## Which of the crystals that contain indium has the minimum direct gap we want

Here there are 12 crystals that contain indium, and the goal is the one whose minimum direct gap comes to 0.89 eV, within 0.06 eV. Each candidate is calculated separately with PBE, using CP2K. Each candidate's volume per atom is already known from earlier calculations, and the table below lists them:

<table>
<tr><th>candidate</th><th>structure</th><th>volume per atom (Å³)</th></tr>
<tr><td>AlIn2As2P</td><td>I-4m2</td><td>26.53</td></tr>
<tr><td>LuGa2InO6</td><td>P-3m1</td><td>12.27</td></tr>
<tr><td>Ga3In2As2P3</td><td>Cm</td><td>24.33</td></tr>
<tr><td>ScGaInN3</td><td>Imm2</td><td>11.60</td></tr>
<tr><td>Al2Ga3InP6</td><td>Cm</td><td>21.83</td></tr>
<tr><td>SrLiIn3P4</td><td>P-43m</td><td>26.99</td></tr>
<tr><td>ScAl6InN8</td><td>R-3m</td><td>9.39</td></tr>
<tr><td>Lu2InN3</td><td>Immm</td><td>13.50</td></tr>
<tr><td>YGa3InN5</td><td>Imm2</td><td>11.61</td></tr>
<tr><td>Al4GaIn2Sb7</td><td>Imm2</td><td>32.00</td></tr>
<tr><td>InFe2BiO6</td><td>R3</td><td>12.33</td></tr>
<tr><td>AlGaIn2N4</td><td>Fmm2</td><td>13.58</td></tr>
</table>

Among earlier results for crystals that contain indium, those with a larger volume per atom mostly have a smaller minimum direct gap, so that is what guides the choice here.

First up is AlGaIn2N4, which gives 0.71 eV. Since that is too low, ScGaInN3, with a smaller volume per atom of 11.60 Å³, is next. Result: 1.15 eV. A straight line through the last two results puts the target at a volume per atom of about 12.77 Å³. Among the candidates left, InFe2BiO6 comes nearest with 12.33 Å³, and it gives 0.89 eV. That matches the target of 0.89 eV, so this is the crystal the search was after.